Using PBEsol in Quantum ESPRESSO 7.5, we search for the biaxial strain in the (0001) plane at which the volume per atom of ScInO3 (P6_3/mmc) equals 12.57 Å³ to within 0.02 Å³. We should keep in mind that runs are possible only at -0.75, 0, +0.75 and +1.5 %.

We begin at +1.5 %, where the calculation yields 12.92 Å³.

To correct a value that is too high, we use the fact that stretching a crystal usually gives it more volume. It points to 0 % as the next setting, for which we find 12.69 Å³.

By a linear estimate from the last two runs, the target should lie at about -0.78 %. The run at -0.75 %, the nearest setting available, gives 12.56 Å³.

This meets the target of 12.57 Å³ within the tolerance, which brings the search to an end.